# Screening films that contain gallium by ionisation energy

Which of the 15 films that contain gallium has an ionisation energy of 5.119 eV, within 0.070 eV, is found by calculating candidates in turn with r2SCAN+rVV10 in VASP. The geometries come from an earlier relaxation with PBEsol.

Previous calculations provide the band gap of all candidates. They are collected in the following table.

```
candidate           crystal structure                     film  band gap (eV)
Al3Ga2AsP4(11-20)                 R3m                    7.8 Å          1.492
Li2AlGaO4(010)                   C2/m                    5.7 Å          3.627
ScGaO3(10-10)                P6_3/mmc                    5.7 Å          1.835
GaBiO3(11-20)                     R3c                   11.0 Å          2.744
Li2Ga2TeS3(11-20)                   –   8 Å, Te at the surface          2.086
AlGaInP3(010)                    Imm2                    7.9 Å          1.448
AlGaInAs3(11-20)                 P3m1                    4.1 Å          1.937
GaCuSeS(11-20)                   P3m1                    7.7 Å          0.956
Ga2O3(100)                       C2/m                   17.9 Å          2.867
Ga2In2AsP2N(11-20)                  –    8 Å, N at the surface          1.304
GaAgSeS(010)                       Cc                   12.3 Å          1.706
Ga4SbAsN2(11-20)                    –   7 Å, Sb at the surface          0.763
Ga5Sb2As3(110)                      –  10 Å, Sb at the surface          0.532
GaInN2(11-20)                    P3m1                   10.1 Å          1.009
GaN(10-10)                   wurtzite                   11.0 Å          1.914
```

Within films that contain gallium, earlier results show that candidates with a larger band gap mostly have a higher ionisation energy. The next candidate is chosen accordingly.

We start with GaInN2(11-20). The result is 5.581 eV.

The value is above the target. The next candidate, Ga5Sb2As3(110), has a smaller band gap of 0.532 eV and yields 4.657 eV.

The linear estimate from the last two results is a band gap of about 0.770 eV. The closest remaining candidate is Ga4SbAsN2(11-20), at 0.763 eV, which gives 4.901 eV.

Fitting a straight line to the last two results gives a band gap of roughly 0.969 eV. Of those left, GaCuSeS(11-20) (0.956 eV) is nearest, and its value is 5.294 eV.

The search ends without a match. From the results so far and the rule that guided the search, the wanted crystal should have a band gap between 0.763 eV and 0.956 eV, but none of the untried candidates falls in that interval. The closest result was that of GaCuSeS(11-20), at 5.294 eV.